Which biaxial strain in the (100) plane gives ZrO2 (P4_2/nmc) a density of 6.16 g/cm³? The tolerance is 0.02 g/cm³. Runs with PET-MAD-S 1.6 in UPET settle this. Only the settings -4.5, -3, -1.5 and 0 % are available for runs.

Starting at 0 % gives a value of 6.03 g/cm³.

The result up to now is too low. The relevant fact is that stretching a crystal usually lowers its density. This points toward -3 %. At -3 % the value is 6.28 g/cm³.

A straight line through the last two runs reaches the target at about -1.6 %. The nearest available setting is -1.5 %. It gives 6.15 g/cm³.

The tolerance is met. The search is complete after three runs.

The table below lists all runs in the order in which they were made.

```
strain (%),density (g/cm³)
0,6.03
-3,6.28
-1.5,6.15
```